For TiCoSb (half-Heusler), the biaxial strain in the (111) plane is changed until the volume per atom is 16.03 Å³, within 0.03 Å³. All runs are done with PBEsol in VASP. Only the values -3, -2, -1 and 0 % can be sampled in the calculations.

The search begins at 0 %, which gives 16.41 Å³. The value is too high at this point. We moved to -1 %, since stretching a crystal usually gives it more volume. The new value is 16.22 Å³.

The last two runs, joined by a straight line, point to about -2.0 %. At -2 %, the nearest available setting, the result is 16.04 Å³. The value is within the tolerance. No further runs are needed. The search took three runs.